We search 13 crystals that contain oxygen for a band gap of 1.667 eV within 0.200 eV, calculating each candidate separately with MS2 in GPAW. A prior relaxation with r2SCAN provides the crystal structures for these calculations. Below, we list the mean atomic mass that is already known for each candidate.

```
candidate,structure,mean atomic mass (u)
Hf2TiSiO8,Pm,47
NaSrHfNbO6,F-43m,48
HfIn2CdO6,P-6m2,62
In2CdGeO6,P-6m2,51
SiO2,P3_221,20
MgTiO3,R-3,24
SiO2,P6_222,20
SrGe2PbO6,Fm-3m,54
ZrCdO3,cubic perovskite,50
ScBiO3,R3c,60
LuTaO4,P-4m2,70
Bi2SeO2,I4/mmm,106
KPH2SeO3,Cm,25
```

The search draws on a trend from earlier results: crystals that contain oxygen with a higher mean atomic mass mostly have a smaller band gap. We start with SiO2 (P3_221), whose band gap comes out as 6.374 eV. The result exceeds the target. We pick LuTaO4, with a higher mean atomic mass of 70 u, and obtain 2.265 eV. That is too high, so the next candidate has a higher mean atomic mass: Bi2SeO2, at 106 u. It gives 0.539 eV. The search ends without a match. The results so far and the rule that guides the search indicate that the wanted crystal should have a mean atomic mass between 70 u and 106 u, but no untried candidate falls in that range. The closest result is that of LuTaO4, at 2.265 eV.